We search 13 mercury-doped crystals for a change in volume per atom of 1.153 %, within 0.200 %. Each candidate is calculated in turn with SevenNet-l3i5+D3(BJ) in SevenNet. Earlier calculations provide the distance to the site's neighbours for each candidate, as listed in the table.

| candidate | crystal structure | defect | mean distance to neighbours (Å) |
|---|---|---|---|
| ScAlGaInO6 | R3 | Hg-doped, cell of 40 atoms | 2.28 |
| Ga4Se3S | P3m1 | Hg-doped, cell of 48 atoms | 2.57 |
| Cu2ZnSnS4 | I-42m | Hg-doped, cell of 32 atoms | 2.53 |
| NaSrIn3P4 | P-43m | Hg-doped, cell of 36 atoms | 2.57 |
| GaInSe2 | P6_3mc | Hg-doped, −1.5% biaxial strain in the (0001) plane, cell of 32 atoms | 2.68 |
| Ga2TeS2 | I4_1md | Hg-doped, cell of 30 atoms | 2.67 |
| Al2Ga3InN6 | P3m1 | Hg-doped, cell of 48 atoms | 2.19 |
| Al2O3 | C2/m | Hg-doped, cell of 30 atoms | 2.21 |
| AlIn2N3 | P3m1 | Hg-doped, cell of 24 atoms | 2.28 |
| Ga4GeO8 | C2/m | Hg-doped, cell of 26 atoms | 2.22 |
| ScGaIn2O6 | R3 | Hg-doped, cell of 40 atoms | 2.38 |
| GaIn3S4 | P3m1 | Hg-doped, cell of 32 atoms | 2.62 |
| GaAgSeS | P-4 | Hg-doped, cell of 32 atoms | 2.53 |

The choice follows a trend seen in earlier results for mercury-doped crystals. Those with a larger distance to the site's neighbours mostly have a smaller change in volume per atom. The first candidate is Hg-doped Al2Ga3InN6. Its change in volume per atom comes out at 1.598 %. The result is too high. We turn to a larger distance to the site's neighbours and choose Hg-doped Ga4GeO8 (2.22 Å). It yields 4.720 %. The calculation for Hg-doped Ga4GeO8 moved away from the target. So the rule based on the distance to the site's neighbours does not always hold. The search proceeds. Since the result is too high, Hg-doped GaIn3S4 comes next. Its distance to the site's neighbours of 2.62 Å is larger. The calculation gives 0.547 %. This is too low. So a crystal with a smaller distance to the site's neighbours is next: Hg-doped GaAgSeS, with a distance to the site's neighbours of 2.53 Å. It gives 1.670 %. This lies above the target. We therefore try Hg-doped Ga4Se3S, whose distance to the site's neighbours is larger, at 2.57 Å. Its result is 1.121 %. The crystal matches the target within the tolerance. The search ends.